The task is to find, among 12 crystals that contain titanium, a crystal whose density of states near the Fermi level is 0.723 states/eV per atom within 0.020 states/eV per atom. I run r2SCAN in the unnamed code for one candidate after another. The table below lists the mean nearest-neighbour distance of each candidate, taken from earlier calculations.

| candidate | mean nearest-neighbour distance (Å) |
|---|---|
| ZrTi3N4 (Pm-3m) | 2.17 |
| TiIr2W (P4/mmm) | 2.74 |
| TiTaV2Ge2 (P4mm) | 2.58 |
| Ti2Mo2SiGe (P4mm) | 2.58 |
| ZrTiSi (R3m) | 2.52 |
| TiTaRu2 (Heusler) | 2.70 |
| Ti4CN3 (I4/mmm) | 2.11 |
| Ti3MoSi4 (Pmmm) | 2.57 |
| ZrTi3N2 (Amm2) | 2.11 |
| TiNi (P4/nmm) | 2.48 |
| LuYTi2O6 (P4/mmm) | 2.08 |
| HfTiSi (P4/nmm) | 2.69 |

Among crystals that contain titanium, earlier results show that a larger mean nearest-neighbour distance mostly comes with a higher density of states near the Fermi level. So I use the mean nearest-neighbour distance to decide which candidate to try. I begin the search with Ti4CN3 and obtain 0.322 states/eV per atom. Too low. The next candidate should have a larger mean nearest-neighbour distance, so I pick ZrTiSi (2.52 Å), which gives 0.442 states/eV per atom. I need a higher value, so I go to a crystal with a larger mean nearest-neighbour distance. For TiIr2W, with 2.74 Å, I get 0.727 states/eV per atom. This is the crystal I was after, which ends the search.